The question was at which biaxial strain in the (11-20) plane the band gap of MgO (P6_3/mmc) reaches 5.54 eV, within 0.01 eV. We answered it with G0W0@PBE calculations in VASP 6.6.1. The crystal structures had been relaxed with PBE before these calculations. Only the settings -2.4, -1.6, -0.8 and 0 % were available for the runs.

We started at 0 %, which gave 5.48 eV. After the first run at the end of the range gave too low a value, the only settings left were on one side of it. We ran -1.6 % next. The result was 5.60 eV. From a linear estimate through the last two runs, the target lay at about -0.80 %. We ran the nearest available setting, -0.8 %, and got 5.54 eV. With that, the target was met and the search was closed.

For reference, all runs are given below in the order in which they were performed.

| strain (%) | band gap (eV) |
|---|---|
| 0 | 5.48 |
| -1.6 | 5.60 |
| -0.8 | 5.54 |